### Tuning the entropy at 298 K of CaTl (CsCl type) through the share of Tl replaced by Cd

Using PET-OMAD-S in UPET 0.3.1, we look for the share of Tl replaced by Cd that brings the entropy at 298 K of CaTl (CsCl type) to 46.3 J/(K·mol of atoms), within 0.2 J/(K·mol of atoms). Keep in mind, though, that runs are possible at 0, 33.3, 66.7 and 100 % and nowhere in between.

First we try 66.7 %. That gives 45.6 J/(K·mol of atoms).

The value falls short, and with only one point we don't know which way to go. A second run at 33.3 % gives 46.4 J/(K·mol of atoms).

This lands close enough to 46.3 J/(K·mol of atoms), so we are done after two runs.

Exactly 46.3 J/(K·mol of atoms) would come at about 37.5 %, interpolating between the runs.